For HfSiC2 (R3m), we look for the thickness of a film with (11-20) faces at which the surface energy comes to 1.35 J/m² within 0.02 J/m². All runs use PBE and are done in VASP. Runs can be done at 5, 6.6, 8.3 and 9.9 Å, but not at any setting in between or beyond.

The first run, at 5 Å, gives 1.75 J/m². The first run used the setting at one end of the range, and its value came out too high. That leaves only settings on one side, so the next run uses 6.6 Å. It gives 1.51 J/m². We are getting closer but are not there yet. A run further on, at 8.3 Å, gives 1.46 J/m². That moved in the right direction without getting there, so we go on to 9.9 Å and get 1.36 J/m². That falls close enough to 1.35 J/m², and the search is done.